# Determination of the number of layers at which WSe2 (P6_3/mmc) attains a prescribed band gap

The task is to find the number of layers at which the band gap of WSe2 (P6_3/mmc) reaches 1.15 eV, within 0.03 eV. This is answered by calculations with rev-vdW-DF2 in Quantum ESPRESSO. A run may be performed at each of the settings 1, 2, 3 and 5 layers, but at no other setting.

At 2 layers, the first calculation yields 1.35 eV.

The result lies above the target, and one run alone does not indicate the direction of change. A second run at 5 layers gives 1.06 eV.

The target lies between the results at 2 layers and 5 layers, so the next run is made at 3 layers, which lies between them. It gives 1.17 eV.

At 3 layers, the value of 1.17 eV meets the target of 1.15 eV, and the search is complete after three runs.